Using VASP with PBEsol, we search for the strain along [100] under uniaxial stress at which the minimum direct gap of Nb2Pd3Se8 (Pbam) equals 0.46 eV, allowing 0.01 eV. Runs can be performed at -3.6, -2.4, -1.2 and 0 %, but not at any intermediate setting.

At 0 %, the first result is 0.56 eV. The first run used an end setting of the range and gave a value that is too high, so only settings on one side remain. We therefore continue with −1.2 %, which gives 0.53 eV. A linear estimate from the last two results points to about −4.0 %, so we run at −3.6 % and obtain 0.46 eV. That result meets the target of 0.46 eV within the tolerance, and we stop after three runs.